## Picking one of the films with (11-20) faces that contain antimony by its ionisation energy

I searched 15 films with (11-20) faces that contain antimony for one with an ionisation energy of 4.714 eV, allowing 0.070 eV either way. The ionisation energy of each candidate came from a separate PBE calculation in VASP. Previous calculations provide the mean nearest-neighbour distance of all candidates, as follows:

| candidate | crystal structure | film | mean nearest-neighbour distance (Å) |
|---|---|---|---|
| Ga2In3Sb2As3(11-20) | R3m | 6.6 Å | 2.6164 |
| Li2NbSbO6(11-20) | R-3 | 10.4 Å | 1.9369 |
| Ga3B2SbAs4(11-20) | R3m | 7.7 Å | 2.2834 |
| In2SbP(11-20) | R3m | 4.4 Å | 2.6026 |
| KSbO3(11-20) | R-3 | 11.0 Å | 2.1208 |
| Al3GaSb3As(11-20) | R3m | 8.6 Å | 2.6004 |
| Al4Sb2AsP(11-20) | R3m | 8.4 Å | 2.5045 |
| B2SbP(11-20) | P3m1 | 8.7 Å | 2.0053 |
| B2SbAs(11-20) | R3m | 7.2 Å | 2.1017 |
| Al2GaSb3(11-20) | P3m1 | 8.8 Å | 2.6825 |
| SrCd2Sb2(11-20) | P-3m1 | 9.6 Å | 2.9740 |
| Al8BiSbAs4P2(11-20) | – | 8 Å, Bi at the surface | 2.4519 |
| NaSbSeS(11-20) | R3m | 4.1 Å | 2.5551 |
| Mg2Sn2SbAs3(11-20) | – | 9 Å, Sb at the surface | 2.6168 |
| BiSb(11-20) | R3m | 11.2 Å | 2.9308 |

A helpful pattern from earlier work on films with (11-20) faces that contain antimony is that those with a larger mean nearest-neighbour distance mostly have a lower ionisation energy. We can use that to decide which candidate to try. The first candidate is Al8BiSbAs4P2(11-20), and its ionisation energy comes out at 5.001 eV. That is too high, so the next candidate should have a larger mean nearest-neighbour distance: Al3GaSb3As(11-20), with a mean nearest-neighbour distance of 2.6004 Å. It gives 4.871 eV. The last two results, joined by a straight line, reach the target at a mean nearest-neighbour distance near 2.7797 Å. Al2GaSb3(11-20) is the nearest remaining candidate, at 2.6825 Å, and comes out at 4.751 eV. This crystal is the answer, since its result is within the tolerance of the target.